The aim is to find which of 14 films with (10-10) faces has an electron affinity of 4.1 eV, to within 0.1 eV. The electron affinity is calculated for one candidate at a time with PBE+D3(BJ) in GPAW. The crystal structures were relaxed beforehand with PBEsol.

The band gap of each candidate, known from earlier calculations, is listed below.

```
candidate,crystal structure,film,band gap (eV)
ZnTe(10-10),–,"7 Å, Te at the surface",1.831
Cd4TeSe3(10-10),–,"15 Å, Te at the surface",0.689
CdTe(10-10),wurtzite,15.9 Å,1.183
GaP(10-10),wurtzite,13.3 Å,1.390
CdSe(10-10),–,"15 Å, Se at the surface",1.109
MgO(10-10),–,"14 Å, Mg at the surface",2.940
HgTe(10-10),P3_121,6.5 Å,0.505
GaSb(10-10),wurtzite,11.2 Å,0.441
Li2HCl(10-10),R-3m,6.7 Å,3.162
Mg4CdO5(10-10),–,"14 Å, Cd at the surface",1.528
Cd4Se3S(10-10),–,"15 Å, S at the surface",1.178
ZnO(10-10),wurtzite,11.2 Å,0.913
ZnS(10-10),wurtzite,6.6 Å,2.429
BP(10-10),wurtzite,11.0 Å,0.529
```

The choice is guided by earlier results for films with (10-10) faces: in these, the electron affinity is mostly smaller where the band gap is larger.

Starting with Cd4Se3S(10-10), the result is 4.7 eV. Too high, so ZnTe(10-10) is chosen next for its larger band gap of 1.831 eV. Its result is 3.3 eV. The last two results, joined by a straight line, reach the target at a band gap of approximately 1.458 eV. The next candidate is therefore GaP(10-10) (1.390 eV), giving 3.8 eV. The result falls short of the target, so a crystal with a smaller band gap is needed. CdTe(10-10), with 1.183 eV, gives 4.0 eV. With this result the crystal sought has been found, and the search ends.